This search goes through 15 antimony-doped crystals until one reaches a substitution energy of 5.818 eV within 0.200 eV. Calculations use PBE in VASP, one candidate at a time.

The distance to the site's neighbours of each candidate is known from earlier calculations:

| candidate | crystal structure | defect | mean distance to neighbours (Å) |
|---|---|---|---|
| CoNi3Si8 | Pm-3m | Sb-doped, cell of 24 atoms | 2.4645 |
| Au4PbBi | I-4m2 | Sb-doped, −0.8% biaxial strain in the (001) plane, cell of 24 atoms | 3.3742 |
| MoSiC2 | P-4m2 | Sb-doped, cell of 32 atoms | 2.1911 |
| CdTe | zinc blende | Sb-doped, cell of 32 atoms | 2.7871 |
| TaSiC2 | P3m1 | Sb-doped, cell of 32 atoms | 2.1056 |
| Si7Sn | R3 | Sb-doped, cell of 32 atoms | 2.6463 |
| MoSi2 | I4/mmm | Sb-doped, cell of 27 atoms | 2.7153 |
| ZrHfAs2 | P-6m2 | Sb-doped, cell of 32 atoms | 2.9205 |
| SiGe2Sn3 | P3m1 | Sb-doped, cell of 24 atoms | 2.8404 |
| Hf3TeS5 | – | Sb-doped, sheet, cell of 36 atoms | 2.9616 |
| Si3Sn | P3m1 | Sb-doped, cell of 36 atoms | 2.6015 |
| ZnO | rock salt | Sb-doped, cell of 54 atoms | 2.2825 |
| ZrHfTi2O8 | Imm2 | Sb-doped, cell of 36 atoms | 2.0920 |
| Hf2TaNbN4 | P3m1 | Sb-doped, cell of 32 atoms | 2.4081 |
| MoN | P6_3mc | Sb-doped, cell of 32 atoms | 2.3824 |

Earlier results for antimony-doped crystals show that those with a larger distance to the site's neighbours mostly have a lower substitution energy. This guides the choice of the next candidate. The first candidate is Sb-doped CdTe, with a substitution energy of 1.540 eV. The result is below the target. We move to a smaller distance to the site's neighbours and try Sb-doped ZrHfTi2O8 (2.0920 Å), which gives 5.689 eV. This crystal matches the target of 5.818 eV, and the search ends after two runs.